# Among crystals that contain tantalum: a crystal with a target formation energy

Which of 11 crystals that contain tantalum has a formation energy of -0.99 eV/atom, within 0.10 eV/atom? This is found by calculations with PBE+D3(BJ) in VASP 6.6.1, one candidate at a time.

The mean nearest-neighbour distance of each candidate is known from earlier calculations. The values are listed below.

| candidate | structure | mean nearest-neighbour distance (Å) |
|---|---|---|
| TaSn2Te6 | P-3m1 | 2.912 |
| TaInSe2S2 | Pm | 2.524 |
| HfTaVTe6 | P3m1 | 2.782 |
| TaNb3S8 | R3m | 2.457 |
| TaTe2 | CdI2 type | 2.788 |
| HfTaSi2O8 | C2/m | 1.781 |
| TaSbS4 | P3m1 | 2.546 |
| TaSbF8 | C2/m | 1.986 |
| TaNbSe2S2 | P-6m2 | 2.532 |
| TaBi2SbBr2 | P-6m2 | 3.017 |
| HfTaSn2S8 | P2/m | 2.511 |

Among crystals that contain tantalum, a larger mean nearest-neighbour distance has mostly been found together with a higher formation energy. The choice of candidates is guided by this. First, TaSn2Te6 is calculated. The result is -0.13 eV/atom. Too high a value is found. Next comes TaSbS4, whose mean nearest-neighbour distance is smaller, at 2.546 Å. The result is -0.63 eV/atom. This is too high. So a crystal with a smaller mean nearest-neighbour distance is taken next: TaNb3S8, with 2.457 Å. It gives -1.17 eV/atom. A linear estimate points to a mean nearest-neighbour distance of about 2.487 Å. Among the remaining crystals, HfTaSn2S8 is closest (2.511 Å). For it, -0.92 eV/atom is found. The target of -0.99 eV/atom is met by this crystal. The search stops here.